We want to find the biaxial strain in the (001) plane at which CoNi5 (C2/m) has a strain normal to the plane of −0.52 %, allowing a tolerance of 0.10 %. The calculations use PBEsol in VASP. The calculations are restricted to the following settings: -2, -1, +1 and +2 %.

The initial setting is −1 %, and it gives 0.58 %. With the value too high, the choice of the next setting follows from the fact that a crystal that is stretched in a plane usually gets thinner across it. Accordingly, +2 % is tried next, and it yields −1.15 %.

A straight line through the last two runs reaches the target at about +0.9 %. The nearest available setting is +1 %, which gives −0.58 %. This lies within the tolerance, which completes the search.

The table below lists all runs described above, in the order in which they were made.

```
strain (%),normal strain (%)
-1,0.58
2,-1.15
1,-0.58
```